We search 15 crystals that contain germanium for one with a minimum direct gap of 1.79 eV (to within 0.10 eV), calculating candidates one by one with LDA in GPAW. The geometries used here come from earlier relaxations with r2SCAN. We list the known mean atomic mass for each candidate here.

| candidate | mean atomic mass (u) |
|---|---|
| SiGeSn2O8 (I-4) | 38.8 |
| BaHgGeSe4 (Ama2) | 103.8 |
| ZrGeO4 (P2_1/c) | 38.0 |
| Ge4Sn3Te6Se (Cm) | 106.5 |
| Ti2GeSnO8 (P3) | 34.6 |
| Sc4GeO8 (C2/m) | 29.3 |
| Si3Ge (Cmcm) | 39.2 |
| Hf3SiGe2N8 (Pm) | 58.6 |
| Zn2GePb2O8 (C2/m) | 57.4 |
| Si3Ge2 (C2/m) | 45.9 |
| Si5Ge7 (Pm) | 54.1 |
| HfGe3O8 (C2/m) | 43.7 |
| TiGeO4 (Pmmm) | 30.7 |
| KGeAsO (R3m) | 50.7 |
| Ag2GeS3 (Cmc2_1) | 64.1 |

Earlier results for crystals that contain germanium show that those with a higher mean atomic mass mostly have a smaller minimum direct gap, which guides our choice among them.

We start with Ti2GeSnO8, which gives 3.52 eV. The result is above the target. Next is Ag2GeS3, with a higher mean atomic mass of 64.1 u, giving 0.53 eV. Fitting a straight line to the last two results gives a mean atomic mass near 51.7 u. Running KGeAsO, at 50.7 u, yields 0.60 eV. The value is too low, and ZrGeO4, having a lower mean atomic mass of 38.0 u, is therefore examined. It gives 2.32 eV. Drawing a straight line through the latest two results gives a mean atomic mass of about 41.9 u. We calculate HfGe3O8 (43.7 u) and obtain 1.94 eV. A linear estimate from the last two points suggests a mean atomic mass near 46.0 u. Of those left, Si3Ge2, at 45.9 u, comes closest and yields 0.79 eV. After six runs, the search ends without a match. The results so far, together with the rule guiding the search, place the wanted mean atomic mass between 43.7 u and 45.9 u, but none of the untried candidates falls in that range. The closest result was that of HfGe3O8, at 1.94 eV.